For Rb2S (antifluorite), the question is which strain along [001] under uniaxial stress brings the mean nearest-neighbour distance to 3.322 Å within 0.001 Å. Calculations with PBEsol in Quantum ESPRESSO 7.5 were used to find out. In practice, runs were possible at the following settings and no others: 0, +0.75, +1.5 and +2.25 %.

I started at 0 %, which gives 3.310 Å. It is known that stretching a crystal usually moves its atoms apart. As the result up to this point was too low, this pointed towards +0.75 %, which gave 3.314 Å. A linear estimate based on the last two runs gives about +2.25 %. The nearest available setting is +2.25 %, and there the result is 3.322 Å. Since this is within the tolerance, the search stopped at this point, having taken three runs.